Question: which of these 12 crystals that contain tellurium reaches an effective hole mass of 1.071 mₑ, within 0.040 mₑ? I answer it by calculating candidates one by one with rev-vdW-DF2 in VASP. For each candidate I already know the minimum direct gap from earlier calculations:

| candidate | structure | minimum direct gap (eV) |
|---|---|---|
| Mo4Te5SeS2 | Pm | 0.859 |
| W4Te5Se3 | Pm | 0.896 |
| Hg4TeSO8 | P2 | 1.374 |
| Ga3SbTe4Se2 | Pm | 0.473 |
| Zn2PbTe3 | P3m1 | 1.242 |
| Sn8TeS7 | Cm | 0.967 |
| In6TeSe2S3 | Cm | 0.316 |
| W2TeSe3 | P3m1 | 1.128 |
| Sn8TeSe7 | Cm | 0.687 |
| ScSnBiTe4 | R3m | 0.691 |
| Sn4TeSe3 | Pm | 0.693 |
| ScGe2SbTe5 | P3m1 | 0.422 |

In earlier results for crystals that contain tellurium, the effective hole mass is mostly larger when the minimum direct gap is larger. This tells me which candidate to try. I begin with Ga3SbTe4Se2 and get an effective hole mass of 0.370 mₑ. Too low. I move to a larger minimum direct gap and choose Sn8TeS7 (0.967 eV), which gives 1.023 mₑ. Since that falls short, I pick W2TeSe3, with the larger minimum direct gap of 1.128 eV. Its result is 1.054 mₑ. The result is within the tolerance, so this is the crystal I wanted.